This memo tracks a search on PtRu (WC type). The pressure is varied until the mean nearest-neighbour distance is 2.685 Å within 0.001 Å. All runs use PBEsol in Quantum ESPRESSO. Runs are possible at 0, 2, 4, 6 and 8 GPa only.

The first run is at 2 GPa. It gives 2.690 Å. The value so far is too high. Since pressure usually brings the atoms closer together, the next setting is 6 GPa. It gives 2.680 Å. A straight line through the last two runs reaches the target at about 4.0 GPa. The nearest available setting is 4 GPa. It gives 2.685 Å. This falls within the tolerance, and the search is done.